The task: among 9 crystals that contain antimony, find one with a density of 7.87 g/cm³, give or take 0.10 g/cm³. Each candidate is calculated separately with PBE, using VASP 6.6.1. The candidates and their known mean atomic mass are as follows.

| candidate | structure | mean atomic mass (u) |
|---|---|---|
| KNd2Sb3 | P-4m2 | 115 |
| GaSb2 | rutile | 104 |
| Ga2TlBSb4 | Cm | 105 |
| NbSb | wurtzite | 107 |
| GeSb3Te | P4mm | 113 |
| PtSb4 | Im-3m | 136 |
| GaSb5P | F-43m | 101 |
| Cd2BiSb2 | I4/mmm | 135 |
| Al4BSbP2 | Cmm2 | 38 |

For crystals that contain antimony, earlier results show the mean atomic mass and the density mostly rising together, so a higher mean atomic mass suggests a higher density. That guides our choice.

Our first calculation is for GaSb5P, and it gives a density of 4.55 g/cm³. Being below the target, the result points to a higher mean atomic mass. For PtSb4 (mean atomic mass 136 u), the calculation gave 8.03 g/cm³. From the last two results, a straight line points to a mean atomic mass of about 134 u. Among those left, Cd2BiSb2 is closest with 135 u. The calculation gives 7.90 g/cm³. The result is close enough, so the search can stop here with this crystal.